**Search among crystals of space group P3m1 for a target Fermi velocity**

Using r2SCAN in the unnamed plane-wave code, we searched among 11 crystals of space group P3m1 for one whose Fermi velocity is 2.501 ×10⁵ m/s, allowing a deviation of 0.100 ×10⁵ m/s, and calculated the candidates one by one. Before these calculations, the crystal structures had been relaxed with PBEsol. The table below gives the mean atomic mass of each candidate, which was known before the search began.

| candidate | mean atomic mass (u) |
|---|---|
| CoCu2Ru | 71.77 |
| CuAg2Ru | 95.09 |
| CrMoCN | 43.49 |
| NbAlPC | 40.72 |
| LiVSO | 26.49 |
| FeNiCu | 59.36 |
| TiCo2Cu | 57.32 |
| PtTeSe | 133.88 |
| SnTeSe | 108.43 |
| FeCoNi | 57.82 |
| Co2CuW | 91.31 |

Since earlier work on crystals of space group P3m1 found that a higher mean atomic mass usually accompanies a higher Fermi velocity, the candidates were chosen with this in mind.

1. A first calculation, for CoCu2Ru, yielded a Fermi velocity of 4.279 ×10⁵ m/s.
2. This is too high, so we turned next to a crystal with a lower mean atomic mass, namely LiVSO, whose mean atomic mass is 26.49 u. It gave 2.555 ×10⁵ m/s.

This is the crystal that was sought, so the search ended here after two runs.